Which of 9 crystals that contain hafnium has a band gap of 3.343 eV, within 0.100 eV? We calculate the band gap for one candidate at a time with PBE in SIESTA 5.4.2. These calculations start from structures relaxed with r2SCAN.

The following table gives the known mean atomic mass for each candidate.

```
candidate	mean atomic mass (u)
KHf2BiO6 (Amm2)	70.11
HfSnS4 (C2/c)	70.91
KYHf2O6 (P4/mmm)	58.10
Hf7NbSi8 (Pmmm)	97.94
Zr2HfGeO8 (Amm2)	46.80
KHf2BiO6 (P4/mmm)	70.11
ZrHf2Ti2N5 (C2/m)	61.40
MgHf (Cmcm)	101.40
Hf2Si2SO7 (Cm)	46.43
```

Within crystals that contain hafnium, earlier results show that the band gap is mostly smaller when the mean atomic mass is higher. Candidates are chosen with this in mind. The first candidate is ZrHf2Ti2N5. Its band gap comes out as 0.000 eV. The value is too low. Hf2Si2SO7, with a lower mean atomic mass of 46.43 u, comes next and gives 3.362 eV. This crystal is the one that was looked for, and the search ends.